### Target band gap of Na4SeSO8 (F222): scan over strain along [100] under uniaxial stress

This search looked for the strain along [100] under uniaxial stress at which Na4SeSO8 (F222) had a band gap of 3.832 eV, within 0.004 eV. All runs used PBEsol in the unnamed plane-wave code. Calculations were possible only at -3.6, -2.4, -1.2 and 0 %, so the search was restricted to these settings.

At −1.2 %, the first calculation gave 3.806 eV. The value was below the target. Since a single run gave no direction, we tried 0 % next, which gave 3.780 eV. A linear estimate from the last two runs put the target at about −2.4 %, so we ran at −2.4 %, the closest setting available. It gave 3.834 eV. This was close enough to the target, and we stopped the search at that point.